Screening crystals that contain oxygen by band gap

We search 8 crystals that contain oxygen for one with a band gap of 3.3 eV within 0.1 eV, calculating the band gap with LDA in CP2K 2026.2 for one candidate at a time. Earlier calculations provide the mean nearest-neighbour distance for every candidate, as the following table shows.

```
candidate  structure  mean nearest-neighbour distance (Å)
CuScO2      P6_3/mmc                                 1.88
Na8Se3O        Pm-3m                                 2.63
ZrTiPb2O6        R3m                                 2.03
PbSO          P4/nmm                                 2.48
GeSn3O8         Immm                                 1.94
TiO2          C222_1                                 1.79
MgZn2CdO4         C2                                 1.96
ScAl2GaO6         R3                                 1.88
```

The choice follows a trend from earlier results for crystals that contain oxygen: those with a larger mean nearest-neighbour distance mostly show a smaller band gap.

1. The search begins with Na8Se3O, which yields 1.6 eV.
2. This is too low, so we turn to a crystal with a smaller mean nearest-neighbour distance: PbSO, with 2.48 Å, gives 0.0 eV.
3. The result for PbSO moves away from the target, against the rule of thumb, so mean nearest-neighbour distance alone does not determine the outcome. We continue the search. To bring the value up, we select TiO2, whose mean nearest-neighbour distance of 1.79 Å is smaller, and obtain 3.3 eV.

The result identifies this crystal as the one sought.